For Mg2Mn3AlSe8 (R-3m), the biaxial strain in the (11-20) plane giving a density of 4.680 g/cm³ within 0.007 g/cm³ is sought by calculation (PBEsol, VASP). Available settings for the runs: -1, 0, +1 and +2 %. No other values can be run.

Initial setting 0 %. Result: 4.727 g/cm³. With the value too high, +2 % is taken next, since stretching a crystal usually lowers its density. Obtained: 4.631 g/cm³. The last two runs, joined by a straight line, put the target near +1.0 %. At +1 %, the nearest setting, the result is 4.680 g/cm³. That meets the target 4.680 g/cm³ within tolerance. Search stopped after three runs.